Which of 12 crystals that contain tungsten has a density of states near the Fermi level of 0.317 states/eV per atom, within 0.020 states/eV per atom? The density of states near the Fermi level was calculated with r2SCAN in the unnamed plane-wave code, one candidate at a time. The crystal structures were relaxed beforehand with PBEsol, a different method from the one used for the values here.

The table below gives the mean atomic mass of each candidate, which is known beforehand.

| candidate | mean atomic mass (u) |
|---|---|
| MnW (Cmm2) | 119 |
| ReW3 (P2/m) | 184 |
| YbHfWO6 (P4mm) | 70 |
| W2CO (P3m1) | 99 |
| TiW2 (Fmmm) | 139 |
| WMo4C5 (Amm2) | 63 |
| RuW (R-3m) | 142 |
| TaWMoP3 (Amm2) | 92 |
| WMo2 (C2/m) | 125 |
| WMo2 (Cmcm) | 125 |
| ZrHfWMo3 (R3m) | 124 |
| YbWSnO6 (P4mm) | 64 |

Earlier results for crystals that contain tungsten show that those with a higher mean atomic mass mostly have a higher density of states near the Fermi level. This guides the choice of the next candidate.

1. A first calculation for WMo2 (C2/m) yields a density of states near the Fermi level of 0.485 states/eV per atom.
2. Too high, so we looked for a lower mean atomic mass. The choice is W2CO, whose mean atomic mass is 99 u, and the result is 0.325 states/eV per atom.

That settles it. This crystal is the one looked for, after two runs in total.